# Target formation energy: a search among crystals that contain hafnium

This workflow searches 8 crystals that contain hafnium for a formation energy of -2.3672 eV/atom, accepting results within 0.1000 eV/atom. Each candidate is calculated in turn with SevenNet-0 in SevenNet.

Each candidate's mean nearest-neighbour distance has already been calculated. The values are summarised in the table below.

\begin{tabular}{lrr}
\hline
candidate & structure & mean nearest-neighbour distance (Å) \\
\hline
ZrHf3O8 & Immm & 2.0982 \\
HfSnO4 & Pmmm & 2.0904 \\
Hf2VCN2 & P-3m1 & 2.2120 \\
Hf2NiPtGe2 & R3m & 2.5383 \\
Ba6HfTiO10 & I-42m & 2.2696 \\
HfW3C2 & P6\_3/mmc & 2.2915 \\
HfZn3AlGa2 & C2/m & 2.7952 \\
HfSnO4 & R-3m & 2.1940 \\
\hline
\end{tabular}

The choice of candidate is guided by earlier results for crystals that contain hafnium: in these, the mean nearest-neighbour distance and formation energy mostly rise together, so a larger mean nearest-neighbour distance points to a higher formation energy.

For the first candidate, ZrHf3O8, the result is -3.5101 eV/atom.

As the value falls short of the target, a crystal with a larger mean nearest-neighbour distance is chosen next. This is HfW3C2, at 2.2915 Å, and the result is 0.0061 eV/atom.

From the last two results, a linear estimate places the target at about 2.1610 Å in mean nearest-neighbour distance. Among those left, HfSnO4 (R-3m) is nearest, with 2.1940 Å, and returns -2.4764 eV/atom.

Drawing a straight line through the two most recent results points to a mean nearest-neighbour distance near 2.1983 Å. We therefore try Hf2VCN2 (2.2120 Å) and obtain -1.2416 eV/atom.

After four runs, the workflow stops without finding a suitable crystal. The rule that guided the search, taken together with the values obtained, places the required mean nearest-neighbour distance between 2.1940 Å and 2.2120 Å. No untried candidate lies within that interval. The nearest value came from HfSnO4 (R-3m), with -2.4764 eV/atom.